Runs with PBE in VASP determine the biaxial strain in the (0001) plane at which Sc4Al2CuIr (R-3m) has an in-plane stress of 0.9 GPa, within 0.2 GPa. Only the settings -1, -0.5, +0.5 and +1 % are available for this search.

A first run at -1 % returns -2.2 GPa.

The value so far is too low. Since more stretching needs more tensile stress, the search moves to +0.5 %, which gives 1.0 GPa.

This lies within the tolerance, so the search stops here.

Between the runs, interpolation gives about +0.453 % for exactly 0.9 GPa.